Screening crystals that contain aluminium for a target density

The question was which of these 13 crystals that contain aluminium has a density of 3.548 g/cm³, give or take 0.300 g/cm³. I ran the candidates one by one with r2SCAN in GPAW.

These are the known mean atomic masses of the candidates:

<table>
<tr><th>candidate</th><th>structure</th><th>mean atomic mass (u)</th></tr>
<tr><td>Ti3Nb3Al2C4</td><td>P3m1</td><td>44</td></tr>
<tr><td>Al5W</td><td>P6_322</td><td>53</td></tr>
<tr><td>Al2Co</td><td>P4/mmm</td><td>38</td></tr>
<tr><td>Ti4Al3Si4Ge</td><td>C2</td><td>38</td></tr>
<tr><td>Al3AsP2</td><td>P3m1</td><td>36</td></tr>
<tr><td>NbAlNiRu</td><td>P4mm</td><td>70</td></tr>
<tr><td>Y2AlInO6</td><td>R3</td><td>42</td></tr>
<tr><td>TaAl2W3Mo2</td><td>C2</td><td>122</td></tr>
<tr><td>Hf2AlC</td><td>P6_3/mmc</td><td>99</td></tr>
<tr><td>Al5Mo</td><td>P6_322</td><td>38</td></tr>
<tr><td>ScAlN2</td><td>P3m1</td><td>25</td></tr>
<tr><td>Al2RhIr</td><td>P4/mmm</td><td>87</td></tr>
<tr><td>AlInSbP</td><td>P-4m2</td><td>74</td></tr>
</table>

Among crystals that contain aluminium, a higher mean atomic mass mostly goes with a higher density. That guides the choice here. I started with AlInSbP, which gave 4.494 g/cm³. That is too high, so I picked a crystal with a lower mean atomic mass: NbAlNiRu, at 70 u. It gave 8.317 g/cm³. With NbAlNiRu the result moved the wrong way. So mean atomic mass isn't the only factor. I continued from there. A value above the target calls for a crystal with a lower mean atomic mass. The choice falls on ScAlN2 (25 u), which yields 3.362 g/cm³. This one fits, so I stopped here.